The task is to find which of 8 films that contain silver has an electron affinity of 3.80 eV, within 0.07 eV. The electron affinity is calculated for one candidate at a time with r2SCAN+rVV10 in VASP. The crystal structures were relaxed beforehand with a different method, PBEsol. The following table lists the band gap for each candidate, taken from earlier calculations.

```
candidate      crystal structure                     film  band gap (eV)
NaAgCl2(001)                   –  11 Å, Na at the surface            2.3
GaAgSeS(010)                  Cc                    8.2 Å            1.8
KAgCl2(001)                    –   11 Å, K at the surface            2.1
LiAgCl2(001)                   –  11 Å, Li at the surface            2.6
AgBiS2(11-20)               R-3m                    8.0 Å            1.0
AgCl(110)              rock salt                   15.4 Å            1.4
YAgTe2(100)              P-42_1m                   17.3 Å            0.9
Li3Ag2I5(001)                  –  15 Å, Ag at the surface            1.3
```

Earlier results for films that contain silver show that those with a larger band gap mostly have a smaller electron affinity. The search uses this to choose the next candidate.

1. The first run, for KAgCl2(001), yields an electron affinity of 1.06 eV.
2. To raise the result, the search moves to a smaller band gap, choosing YAgTe2(100) (0.9 eV). Its result is 4.60 eV.
3. Linear estimate from the last two results: a band gap of about 1.2 eV. Nearest candidate left: Li3Ag2I5(001), with 1.3 eV, giving 3.86 eV.

The result is close enough to the target, and the search stops at this crystal.